**Finding the biaxial strain in the (001) plane that gives ZrHf2Si4SnO16 (Immm) a chosen volume per atom**

I looked for the biaxial strain in the (001) plane at which the volume per atom of ZrHf2Si4SnO16 (Immm) reaches 9.622 Å³, within 0.020 Å³, by calculating it with r2SCAN+D3(BJ)-ATM in the unnamed plane-wave code. Only -3.6, -2.4, -1.2 and 0 % can be used as settings.

The first run, at 0 %, gives 10.063 Å³.

At this point the result was too high. It is known that stretching a crystal usually gives it more volume, so the next run used -1.2 % and gave 9.902 Å³.

Drawing a straight line through the two most recent results puts the target at roughly -3.3 %. The nearest setting I can use is -3.6 %. It gives 9.611 Å³.

The value is within the tolerance, so the search was complete after three runs.